We want the biaxial strain in its plane at which the mean nearest-neighbour distance of BiSbTe3 (single layer) reaches 3.049 Å, within 0.003 Å, and we find it with PBEsol calculations in GPAW 26.7.0. The settings we can actually compute are -3, -1.5, 0, +1.5 and +3 %, and that is the full list.

We start at 0 % and get 3.033 Å. Right now we are too low. Here the physics helps: stretching a crystal usually moves its atoms apart. That points us to +3 %, which gives 3.062 Å. If we draw a straight line through the last two points, it reaches the target near +1.7 %. We run the closest available setting, +1.5 %, and get 3.047 Å. We now hit 3.049 Å within the tolerance, which finishes the search after three runs.

Below, the runs appear in the order we made them, each one as described above.

```
strain (%)  mean nearest-neighbour distance (Å)
0                                         3.033
3                                         3.062
1.5                                       3.047
```